### Tuning GaInAg2Te4 (Ama2) to a chosen strain normal to the plane by varying the biaxial strain in the (001) plane

Using VASP 6.6.1 with PBE, we search for the biaxial strain in the (001) plane at which GaInAg2Te4 (Ama2) has a strain normal to the plane of -1.856 %, to within 0.300 %. Runs can be done at -2, -1, +1 and +2 %, but not at any setting in between or beyond.

Our starting point is -1 %, which gives 1.346 %. So far the value is too high. Since a crystal that is stretched in a plane usually gets thinner across it, the next setting to try is +1 %, which gives -1.356 %. Still short of the target in the same direction, we continue to +2 %, which gives -2.733 %. The target of -1.856 % sits between the results of two neighbouring settings, +1 % and +2 %, but neither result is close enough. +1 % is the nearer of the two, with -1.356 %. Joining the two results with a straight line gives an estimate of about +1.4 %.